I look for the biaxial strain in the (001) plane at which the minimum direct gap of Ti3SiO8 (C2/m) comes to 1.54 eV, within 0.02 eV, using PBEsol in VASP 6.6.1. I could only run the calculations at -2, -1, 0, +1 and +2 %.

At 0 %, the first result is 1.45 eV. The value is too low. With only one run the direction is unknown, so I try +2 % next, which gives 1.33 eV.

I turn to the other side with -1 %, as the last step went the wrong way. This gives 1.54 eV. This result is within the tolerance, which ends the search after three runs.